Crystals that contain arsenic: which one has the wanted volume per atom

We look for a volume per atom of 26.8 Å³, within 0.5 Å³, among 8 crystals that contain arsenic. One crystal is calculated at a time. The method is r2SCAN, and the program is VASP 6.6.1.

The mean atomic masses of all candidates are known in advance. They are shown below.

```
candidate         mean atomic mass (u)
Ba2VAsN4 (P4mm)                     57
Na3As (P6_3/mmc)                    36
Cu3AsSe4 (Pc)                       73
B5As2P3 (Imm2)                      30
In6BAs2P5 (I4mm)                    72
In3AsP2 (Cc)                        80
Al2In4SbAs5 (Cm)                    84
Rb4ZnAsP (R3m)                      73
```

Among crystals that contain arsenic, a higher mean atomic mass usually goes with a larger volume per atom. The search uses this to pick the next candidate. First, In6BAs2P5 is calculated. It gives 20.9 Å³. The last result is too low. A higher mean atomic mass should help, so Al2In4SbAs5 (84 u) is calculated. It gives 27.5 Å³. A linear estimate from the last two results points to a mean atomic mass near 83 u. The closest remaining candidate is In3AsP2 (80 u). Its result is 26.6 Å³. This matches the target of 26.8 Å³ within the tolerance. The search ends with this crystal.